Selection by electron affinity among films with (010) faces

The electron affinity of 15 films with (010) faces is calculated one candidate at a time, with PBEsol in SIESTA, until one comes within 0.100 eV of 4.038 eV. These calculations used structures relaxed in advance with r2SCAN. Earlier calculations give the following values of band gap for the candidates.

\begin{tabular}{lrrr}
\hline
candidate & crystal structure & film & band gap (eV) \\
\hline
LaLuY2O6(010) & Cm & 5.5 Å & 2.782 \\
BaNiF4(010) & Cmc2\_1 & 14.4 Å & 0.546 \\
SiO2(010) & Cc & 4.4 Å & 5.666 \\
Zn5TeSeS3(010) & Imm2 & 3.9 Å & 2.230 \\
AlGa2As3(010) & Imm2 & 12.1 Å & 0.955 \\
HfO2(010) & Pca2\_1 & 15.0 Å & 3.662 \\
Zn2CdHg2Te5(010) & Imm2 & 8.9 Å & 1.222 \\
Nb2O5(010) & Pmmn & 12.8 Å & 1.229 \\
ScAlN2(010) & Cm & 15.2 Å & 2.675 \\
AlGaIn2P4(010) & Cm & 8.0 Å & 1.339 \\
YSc2AlInN5(010) & Imm2 & 6.9 Å & 0.841 \\
TaAsO(010) & P2\_1/c & 5.6 Å & 0.182 \\
Al3AsPN(010) & Imm2 & 3.7 Å & 1.307 \\
ZnPbO2(010) & P2\_1/m & 5.5 Å & 2.476 \\
BaSnS2(010) & P2\_1/c & 12.1 Å & 1.904 \\
\hline
\end{tabular}

Previous results for films with (010) faces show band gap and electron affinity varying in opposite directions in most cases, those with a larger band gap having a smaller electron affinity. This was used to direct the search. The first calculation, for LaLuY2O6(010), yields an electron affinity of 0.962 eV. The value falls short of the target. The next candidate therefore has a smaller band gap: TaAsO(010), at 0.182 eV, which gives 4.611 eV. A linear estimate based on the two most recent results suggests a band gap near 0.590 eV. Calculated next is BaNiF4(010), the nearest remaining at 0.546 eV, giving 5.000 eV. Contrary to the rule of thumb, BaNiF4(010) gives a value further from the target. The band gap is therefore not the sole factor, and the search goes on. To lower the result, a candidate with a larger band gap is selected: BaSnS2(010) (1.904 eV), giving 1.750 eV. From the last two results, a linear estimate gives a band gap of roughly 0.948 eV. The nearest remaining candidate, AlGa2As3(010), has 0.955 eV and gives 4.106 eV. As the result lies within the tolerance, the search ended with this crystal.